Tuning the bulk modulus of Ge (diamond) by share of Ge replaced by Si

To establish the share of Ge replaced by Si at which the bulk modulus of Ge (diamond) equaled 68 GPa to within 1 GPa, a series of PBE calculations was run in GPAW. Only the settings 0, 25, 62.5, 87.5 and 100 % were available for the calculations.

A first calculation was performed at 62.5 % and yielded 78 GPa. The value so far was too high, so a second calculation was performed at 87.5 % to determine the direction. This gave 85 GPa.

A linear estimate from the last two runs placed the target near 27 %. The run at 25 %, the closest available setting, yielded 68 GPa. This met the target of 68 GPa within the tolerance, completing the search after three runs.